This section describes a search among 11 films with (0001) faces for a surface energy of 0.844 J/m², with a tolerance of 0.060 J/m². Calculations are performed with PET-OMAD-S in UPET 0.3.1, one candidate at a time. Earlier calculations provide the mean nearest-neighbour distance for each candidate. These values are collected below.

\begin{tabular}{lrrr}
\hline
candidate & crystal structure & film & mean nearest-neighbour distance (Å) \\
\hline
Al2O3(0001) & P3\_121 & 5.5 Å & 1.697 \\
ZnAlGa(0001) & R-3m & 6.9 Å & 2.542 \\
SrIn3(0001) & P6\_3/mmc & 10.0 Å & 3.198 \\
Ti(0001) & hcp & 9.2 Å & 2.741 \\
Ge(0001) & P6\_3/mmc & 5.0 Å & 2.817 \\
Tl3Pb(0001) & P6\_3/mmc & 11.2 Å & 3.380 \\
Zr3C2(0001) & R-3c & 10.7 Å & 2.251 \\
SiO2(0001) & P3\_221 & 9.1 Å & 1.595 \\
Ti3Ga(0001) & P6\_3/mmc & 16.1 Å & 2.745 \\
NaMo3Se3(0001) & P6\_3/m & 9.0 Å & 2.625 \\
SnO2(0001) & P3\_121 & 6.3 Å & 1.979 \\
\hline
\end{tabular}

Among films with (0001) faces, earlier results show that the surface energy is mostly lower where the mean nearest-neighbour distance is larger. The candidates are chosen with this in mind.

A first calculation is made for SiO2(0001), yielding 2.343 J/m². A larger mean nearest-neighbour distance is sought in the next candidate because the last result lies above the target. This leads to Ge(0001), with 2.817 Å, which gives 0.321 J/m². Drawing a straight line through the last two points, the target should sit near a mean nearest-neighbour distance of 2.501 Å. ZnAlGa(0001) is nearest among those left, with 2.542 Å, and comes out at 0.650 J/m². From the last two results, a linear estimate points to a mean nearest-neighbour distance of roughly 2.380 Å. Among those left, Zr3C2(0001) is closest with 2.251 Å. It returns 0.644 J/m². The result for Zr3C2(0001) moved away from the target, contrary to the rule of thumb, which shows that the mean nearest-neighbour distance is not the only factor. The search is continued. A smaller mean nearest-neighbour distance is sought in the next candidate because the last result lies below the target. This leads to SnO2(0001), with 1.979 Å, which gives 0.847 J/m². This crystal is therefore accepted as the one looked for, and the search is concluded.